# Picking out one of the films with (110) faces that contain arsenic by its electron affinity

Out of 8 films with (110) faces that contain arsenic, which one has an electron affinity of 4.585 eV, within 0.008 eV? We calculate electron affinity one candidate at a time with LDA in GPAW 26.7.0. The atomic positions and cells were relaxed with PBE first. The table below collects the band gap of the candidates, as found in earlier calculations.

\begin{tabular}{lrrr}
\hline
candidate & crystal structure & film & band gap (eV) \\
\hline
In5Sb2As3(110) & – & 11 Å, Sb at the surface & 0.286 \\
GaAs(110) & – & 10 Å, As at the surface & 0.791 \\
Al3SbAs2(110) & – & 12 Å, Sb at the surface & 0.491 \\
InAs(110) & – & 11 Å, As at the surface & 0.518 \\
Ga5Sb2As3(110) & – & 10 Å, Sb at the surface & 0.281 \\
Ga5As3P2(110) & – & 10 Å, P at the surface & 0.791 \\
Al3As2P(110) & – & 12 Å, P at the surface & 0.985 \\
AlAs(110) & zinc blende & 18.2 Å & 0.919 \\
\hline
\end{tabular}

Here's a helpful pattern: among films with (110) faces that contain arsenic, the band gap and the electron affinity tend to rise together. A larger band gap mostly means a larger electron affinity. The first candidate is Ga5Sb2As3(110), which gives 4.415 eV. Too low. Next is Ga5As3P2(110), whose band gap is larger at 0.791 eV, and it gives 4.523 eV. Since the result is below the target, we pick Al3As2P(110) with its larger band gap of 0.985 eV. That gives 4.579 eV. Al3As2P(110) comes out at 4.579 eV, within range of 4.585 eV. We're done after three runs.